# Determination of the biaxial strain in its plane at which BiSbTe3 (single layer) reaches a specified film height

The aim is to determine the biaxial strain in its plane for which BiSbTe3 (single layer) attains a film height of 7.334 Å, within a tolerance of 0.020 Å. The calculations are carried out in the chgnet package with CHGNet 0.3.0. Calculations are available only at the following settings: 0, +0.75, +1.5 and +3 %.

The first run, at 0 %, gives 7.532 Å.

At the extreme setting used first, the value was too high. This leaves only the settings on one side to be tried. The run at +0.75 % gives 7.442 Å.

The straight line defined by the last two runs meets the target at approximately +1.65 %. The next run is therefore made at +1.5 %, the nearest available setting, giving 7.341 Å.

This lies within the tolerance around the target of 7.334 Å, and the search ends after three runs.